Question: which of 11 crystals of three elements has a minimum direct gap of 4.833 eV, within 0.100 eV? The minimum direct gap is calculated for one candidate at a time with rSCAN in VASP. Prior to the calculations, each structure was relaxed with r2SCAN.

The mean atomic mass of every candidate is already known and is listed below.

```
candidate                  mean atomic mass (u)
Cu7AgO4 (C2/m)                            51.39
GeSnO4 (C2)                               42.56
TaNbSe5 (Pmm2)                            95.53
SrPdTe (I4_1md)                          107.21
YBiO3 (P-3m1)                             69.18
CdPb2Te3 (P-3m1)                         151.60
ZnAl2O4 (spinel)                          26.19
SrSnS2 (P2_1/c)                           67.61
SrZrO3 (cubic perovskite)                 45.37
Zn5HgSe6 (Pm)                             83.44
Mg3Zn5Te8 (Pm)                            88.79
```

For crystals of three elements, earlier results link a higher mean atomic mass to a smaller minimum direct gap in most cases. The choice of candidates follows that trend.

Run 1: GeSnO4, with 3.136 eV. Too low. Moving to a lower mean atomic mass, the next candidate is ZnAl2O4 (26.19 u), which gives 4.763 eV. The crystal meets the requirement, so no further candidates are checked. Total: two runs.